## A search through crystals that contain zirconium for a wanted effective hole mass

In this section I try to find which of 12 crystals that contain zirconium has an effective hole mass of 0.41 mₑ to within 0.05 mₑ, calculating the effective hole mass of one candidate after another with PBE in VASP. The following table summarises the minimum direct gap of each candidate as known from earlier calculations.

| candidate | structure | minimum direct gap (eV) |
|---|---|---|
| KLiZrS3 | Cmcm | 1.591 |
| ZrSiGeN4 | Pm | 1.945 |
| ZrGeTe4 | Cmc2_1 | 0.537 |
| LiLaZrHfO6 | I-4 | 3.805 |
| Sc2ZrHfO7 | Cmc2_1 | 3.097 |
| ZrAl2PbO6 | I-42m | 2.909 |
| Zr3TiO8 | I-42m | 3.446 |
| BaZrAl2O6 | Imm2 | 3.309 |
| ZrAg2PbTe4 | Cmm2 | 1.156 |
| ZrIn2SnO6 | R32 | 1.606 |
| Sr2ZrPbO6 | Amm2 | 1.105 |
| Mg2ZrO4 | spinel | 4.730 |

The choice of candidates was guided by earlier results for crystals that contain zirconium, which show that those with a larger minimum direct gap mostly have a larger effective hole mass as well.

1. I started with Mg2ZrO4, and its effective hole mass comes out as 1.78 mₑ.
2. As this is too high, a crystal with a smaller minimum direct gap was needed, so KLiZrS3 (minimum direct gap of 1.591 eV) came next and gave 0.48 mₑ.
3. The result is too high, which points to a smaller minimum direct gap. The next candidate is therefore ZrAg2PbTe4, with a minimum direct gap of 1.156 eV, and it gives 0.38 mₑ.

This value is sufficiently close to the target, so this crystal is the one the search was aiming for.